At which biaxial strain in the (010) plane does the strain normal to the plane of Mg2ZnO3 (Immm) come to -0.8 %, within 0.2 %? PET-MAD-S 1.6 calculations in UPET were used to find out. Runs were restricted to -2, -1, +1 and +2 %.

At +2 %, the initial run yielded -1.4 %. It was known that a crystal that is stretched in a plane usually gets thinner across it. As the current value was too low, the search moved to -1 %, which gave 0.8 %.

A straight line through the last two runs reached the target at about +1.2 %. The nearest available setting was +1 %, which gave -0.7 %. That value lay within the tolerance, and the search was closed.